Task: pick out, from 13 films with (11-20) faces, one with a surface energy of 1.7 J/m² (within 0.1 J/m²). The surface energy comes from PBE runs in Quantum ESPRESSO, one crystal per run. Below is the mean nearest-neighbour distance for each candidate. These values come from earlier calculations.

| candidate | crystal structure | film | mean nearest-neighbour distance (Å) |
|---|---|---|---|
| SnPb4Se3S2(11-20) | R-3m | 4.3 Å | 2.7520 |
| TaC(11-20) | P6_3/mmc | 3.7 Å | 2.0428 |
| Al2In3P5(11-20) | R3m | 8.2 Å | 2.4348 |
| ZrRuN2(11-20) | R-3m | 9.9 Å | 2.1318 |
| PdRuSi4(11-20) | R-3m | 8.1 Å | 2.4278 |
| NbSiC2(11-20) | P3m1 | 9.7 Å | 1.9177 |
| WMo2(11-20) | P-3m1 | 4.5 Å | 2.5771 |
| BeCdHgTe3(11-20) | P3m1 | 6.7 Å | 2.6212 |
| Ca2NF(11-20) | R-3m | 5.3 Å | 2.3163 |
| NbAl(11-20) | WC type | 5.9 Å | 2.7499 |
| Nb3VN4(11-20) | P-6m2 | 5.8 Å | 2.0560 |
| Y4CdAs4S(11-20) | R3m | 4.5 Å | 2.7310 |
| In4AsP2N(11-20) | R3m | 4.1 Å | 2.3713 |

For films with (11-20) faces, earlier results link mean nearest-neighbour distance and surface energy. Where the mean nearest-neighbour distance is larger, the surface energy is mostly lower. That steers the search.

First up is In4AsP2N(11-20), with a result of 0.3 J/m².

A smaller mean nearest-neighbour distance should bring the value up. So we try NbSiC2(11-20), at 1.9177 Å. The result is 1.7 J/m².

That matches 1.7 J/m². The search ends after two runs.